Setting the Fermi velocity of EuGe2 (P6/mmm) through adjustment of the biaxial strain in the (0001) plane

The question addressed here is which biaxial strain in the (0001) plane gives EuGe2 (P6/mmm) a Fermi velocity of 3.028 ×10⁵ m/s, to within 0.010 ×10⁵ m/s. Runs are carried out with LDA in VASP 6.6.1. Calculations can be run only at the following settings: 0, +1, +2 and +3 %.

A first calculation at 0 % returns 3.230 ×10⁵ m/s. Next is +1 %, which gives 3.163 ×10⁵ m/s. It was chosen because the first run, at an extreme of the range, gave a value above the target, so only one side of the range was left to search. A straight line through the last two runs reaches the target at about +3.0 %. The nearest available setting is +3 %, which gives 3.027 ×10⁵ m/s. This falls within tolerance, so the search is complete after three runs.